# Reaching a target minimum direct gap in CrSe2 (P6_3/mmc) by varying the biaxial strain in the (0001) plane

We want the biaxial strain in the (0001) plane at which CrSe2 (P6_3/mmc) has a minimum direct gap of 0.651 eV. A deviation of up to 0.008 eV is acceptable. The calculations use rev-vdW-DF2 in VASP 6.6.1. Runs are available only at -2, -1, 0, +1 and +2 %.

The starting point is 0 %. There the value is 0.725 eV. Too high so far. We cannot yet tell which way to move. The second run, at −2 %, yields 0.817 eV. A linear estimate from the last two runs points to about +1.6 %. The closest setting we can use is +2 %. The result there is 0.648 eV. This meets the target within the tolerance. The search took three runs.